### Screening crystals of space group R-3m for a set value of Fermi velocity

The task is to find, among 10 crystals of space group R-3m, one with a Fermi velocity of 4.0 ×10⁵ m/s within 0.1 ×10⁵ m/s. The Fermi velocity is calculated with PBEsol in GPAW, candidate by candidate. Before these calculations, all structures had been relaxed with PBE.

The mean atomic mass of each candidate is already known:

```
candidate	mean atomic mass (u)
HgAsSe2	108
HgSbSe2	120
CuPt	129
Hf2CN	96
HgPSe2	97
VMnN2	33
TiVC2	31
AuSbS2	96
MnPd	81
HgSbS2	97
```

Earlier results show that for crystals of space group R-3m the mean atomic mass and the Fermi velocity mostly rise together: a higher mean atomic mass, a higher Fermi velocity. The choice follows this rule.

1. AuSbS2 comes first and gives 6.6 ×10⁵ m/s.
2. Above target. The next candidate, TiVC2, has a lower mean atomic mass of 31 u and gives 4.0 ×10⁵ m/s.

With the target, 4.0 ×10⁵ m/s, met, this is the crystal sought. The search ends after two runs.